# Screening crystals that contain phosphorus by maximum zone-centre phonon frequency without LO shift

Here we go through 16 crystals that contain phosphorus, calculating the maximum zone-centre phonon frequency without LO shift of one at a time with r2SCAN in GPAW, until one reaches 308.92 cm⁻¹ within 20.00 cm⁻¹.

The mean nearest-neighbour distance of each candidate is known from previous calculations and is given in the table.

| candidate | mean nearest-neighbour distance (Å) |
|---|---|
| Al4As3P (P-43m) | 2.42 |
| PtP2 (C2/c) | 2.26 |
| Al3Ga3As5P (P3m1) | 2.44 |
| SrZn2P2 (P-3m1) | 2.57 |
| LiPSe2 (Cm) | 2.36 |
| Na3P (Fm-3m) | 3.00 |
| NbP (rock salt) | 2.53 |
| AlP (zinc blende) | 2.37 |
| KZnP (P6_3/mmc) | 2.71 |
| SrP2C (R-3m) | 2.01 |
| In3As2P (I-4m2) | 2.60 |
| TaNb3As2P2 (Pmm2) | 2.56 |
| KAg2PS4 (I-42m) | 2.34 |
| AlInSbP (R3m) | 2.49 |
| KMgP (P4/nmm) | 2.89 |
| B4SbAsP2 (Pmm2) | 2.03 |

The choice is guided by a trend seen in earlier results for crystals that contain phosphorus: a larger mean nearest-neighbour distance mostly means a lower maximum zone-centre phonon frequency without LO shift.

The search begins with Al3Ga3As5P. Its calculated maximum zone-centre phonon frequency without LO shift is 439.86 cm⁻¹. The result is above the target. Next is SrZn2P2, with a larger mean nearest-neighbour distance of 2.57 Å, which gives 302.56 cm⁻¹. The search ends here, since this crystal is the one sought.